The aim is to identify, among 12 crystals that contain barium, one whose band gap equals 2.8 eV within 0.1 eV. Each candidate is calculated separately in GPAW 26.7.0 using GLLB-SC. The calculations start from structures that had already been relaxed at the PBEsol level. Each candidate is listed below with its previously known mean atomic mass.

```
candidate  structure  mean atomic mass (u)
BaSrBrN         P2/m                  79.7
BaSrAsI          R3m                 106.7
BaCaF4          R-3m                  42.2
Ba2ZnWO6       Fm-3m                  62.0
Ba2CaWS6        I4/m                  69.1
Ba2MgWO6       Fm-3m                  57.9
BaZrAl2O6     P2_1/m                  37.9
Ba2SO           R-3m                  80.7
BaPbO3      P6_3/mmc                  78.5
Ba2HfTiO6       Amm2                  59.7
Ba2SeS        P4/mmm                  96.4
BaHfN2           R3m                  86.0
```

Earlier results for crystals that contain barium show that those with a higher mean atomic mass mostly have a smaller band gap. This trend guides the choice of the next candidate.

Calculated first, Ba2SO gives a band gap of 4.4 eV. That is too high, so the next candidate has a higher mean atomic mass: Ba2SeS, at 96.4 u. It gives 4.1 eV. Too high, so BaSrAsI is tried next, with a higher mean atomic mass of 106.7 u. Its result is 2.9 eV. This lies within the tolerance around the target of 2.8 eV, so this crystal is the one sought. The search required three runs.